The aim is to find which of 14 crystals of four elements has a density of 3.0 g/cm³ to within 0.3 g/cm³. Candidates are taken one at a time and calculated with PET-MAD-S 1.6 in UPET. We start from the known mean atomic mass of each candidate, listed here.

```
candidate           mean atomic mass (u)
AlGa3PN3 (P3m1)                    38.64
Sn2BrNF4 (Pmmm)                    50.92
YAl3Ga2N6 (Cm)                     32.78
ScGeBiTe4 (I-4m2)                 119.57
SiGeSn2O8 (Immm)                   38.84
NaYAu5Ir5 (Cmm2)                  171.49
Al4GaInN6 (P3m1)                   31.38
ScAlIn4N6 (P3m1)                   51.27
ZrTaWC3 (P3m1)                     82.01
ZnCu2GeSe4 (Ama2)                  72.62
Zr4AlSiN2 (P-6m2)                  56.00
Al3GaIn2P6 (P31m)                  47.18
Ba2NbSnO6 (P4/mmm)                 58.23
NaLiB2O4 (I-4)                     14.44
```

In crystals of four elements, as earlier results show, the density is mostly higher when the mean atomic mass is higher. This served as our guide in the search.

The first candidate is Zr4AlSiN2, and its density comes out as 5.8 g/cm³.

Since the value is too high, the next choice is NaLiB2O4, with a lower mean atomic mass of 14.44 u. Its result is 3.0 g/cm³.

This is the crystal we were looking for, so the search ends here.